Which of 10 crystals that contain antimony has a band gap of 0.394 eV, within 0.030 eV? This is found by calculations with TM in VASP 6.6.1, one candidate at a time.

Earlier work provides mean nearest-neighbour distance for each candidate, as listed in the following table.

\begin{tabular}{lr}
\hline
candidate & mean nearest-neighbour distance (Å) \\
\hline
Al2SbAs (P4/mmm) & 2.72 \\
SiSnPb2Sb4 (I-4) & 2.88 \\
Al2GaSb2P (Imm2) & 2.46 \\
Ba2AgSbO6 (I4/m) & 2.16 \\
AlSb (zinc blende) & 2.66 \\
AlSb (NiAs type) & 2.83 \\
Mg3Sb2 (P-3m1) & 2.87 \\
ZnGeSb2 (I-42d) & 2.62 \\
PtSb (NiAs type) & 2.74 \\
Ca3Sb2 (P-3m1) & 3.16 \\
\hline
\end{tabular}

It has been found for crystals that contain antimony that, where the mean nearest-neighbour distance is larger, the band gap is mostly smaller. This guides the search.

The first choice is AlSb (zinc blende), with a result of 1.166 eV.

This is too high. So a crystal with a larger mean nearest-neighbour distance is taken next: Ca3Sb2, with 3.16 Å. It gives 0.393 eV.

This is the crystal that was looked for, and the search ends.